Which of 13 point defects in crystals that contain magnesium has a maximum gap near the Fermi level of 1.479 eV, within 0.100 eV? Candidates are calculated one by one with r2SCAN in the unnamed plane-wave code.

Earlier calculations give the distance to the site's neighbours of each candidate:

```json
[
  {"candidate": "MgZnO2", "crystal structure": "P-4m2", "defect": "10% Ga", "mean distance to neighbours (Å)": 1.8814},
  {"candidate": "MgMoO4", "crystal structure": "C2/m", "defect": "In-doped, cell of 24 atoms", "mean distance to neighbours (Å)": 2.1410},
  {"candidate": "MgS", "crystal structure": "P6_3mc", "defect": "Ag-doped, cell of 32 atoms", "mean distance to neighbours (Å)": 2.5248},
  {"candidate": "Mg2ZnCd2HgTe6", "crystal structure": "C2", "defect": "In-doped, cell of 36 atoms", "mean distance to neighbours (Å)": 2.8775},
  {"candidate": "MgO", "crystal structure": "rock salt", "defect": "Pb-doped, cell of 54 atoms", "mean distance to neighbours (Å)": 2.3411},
  {"candidate": "MgGeP2", "crystal structure": "I-42d", "defect": "Si-doped, cell of 40 atoms", "mean distance to neighbours (Å)": 2.2567},
  {"candidate": "MgGeO3", "crystal structure": "R-3", "defect": "Zn-doped, cell of 40 atoms", "mean distance to neighbours (Å)": 2.1337},
  {"candidate": "MgPbTeSe", "crystal structure": "R3m", "defect": "Al-doped, cell of 28 atoms", "mean distance to neighbours (Å)": 2.9672},
  {"candidate": "Mg2Al3GaO8", "crystal structure": "R-3m", "defect": "Co-doped, cell of 28 atoms", "mean distance to neighbours (Å)": 1.9375},
  {"candidate": "Mg2PN3", "crystal structure": "Cmc2_1", "defect": "12.5% As", "mean distance to neighbours (Å)": 1.7786},
  {"candidate": "Mg2ZnSe2S", "crystal structure": "Cmc2_1", "defect": "Cu-doped, cell of 48 atoms", "mean distance to neighbours (Å)": 2.3704},
  {"candidate": "MgZnGe2O6", "crystal structure": "R3", "defect": "F-doped, cell of 40 atoms", "mean distance to neighbours (Å)": 2.1066},
  {"candidate": "MgSnAsP", "crystal structure": "I2_12_12_1", "defect": "Ca-doped, cell of 40 atoms", "mean distance to neighbours (Å)": 2.7942}
]
```

The choice rests on earlier results for point defects in crystals that contain magnesium. There, the maximum gap near the Fermi level is mostly smaller where the distance to the site's neighbours is larger.

1. Starting with Ag-doped MgS gives 3.252 eV.
2. Above target, so Al-doped MgPbTeSe is chosen for its larger distance to the site's neighbours of 2.9672 Å. It yields 0.728 eV.
3. Linear estimate from the last two results: a distance to the site's neighbours near 2.8356 Å. Of the remaining candidates, Ca-doped MgSnAsP, at 2.7942 Å, comes nearest. Result: 1.362 eV.

The search ends without a match. Judging by the results so far and the rule behind the search, the wanted crystal should have a distance to the site's neighbours between 2.5248 Å and 2.7942 Å. None of the untried candidates falls in that range. The closest result was that of Ca-doped MgSnAsP, at 1.362 eV.